The task is to find the thickness of a film with (11-20) faces that brings the mean nearest-neighbour distance of SiGe2Pb (R3m) to 2.4838 Å within 0.0020 Å. To this end, calculations were performed with PBE in the unnamed plane-wave code. Only the settings 6.3, 8.5, 10.6 and 12.7 Å are open to calculation in the present work.

The initial run was made at 8.5 Å and produced 2.5131 Å. The value exceeds the target, but from one run it cannot be told which way to go. A second calculation at 12.7 Å was carried out for this reason and yielded 2.5152 Å.

The last step went in the wrong direction, so the next run was made on the other side, at 6.3 Å. It gave 2.4840 Å. This value agrees with the target of 2.4838 Å within the tolerance, and the search ends here.